We looked for the pressure at which the lattice parameter c of CdAu2Pt2Ge (P-6m2) comes to 5.622 Å, give or take 0.003 Å. All runs were done with PET-OMat-S in UPET 0.3.1. We only have calculations at 0, 1.5, 3 and 4.5 GPa, so those are the settings to choose from.

We start at 0 GPa, which gives 5.646 Å.

The value so far is too high. Since pressure usually shortens the lattice parameters, the next setting to try is 1.5 GPa, which gives 5.623 Å. That is within the tolerance, so the search stops here.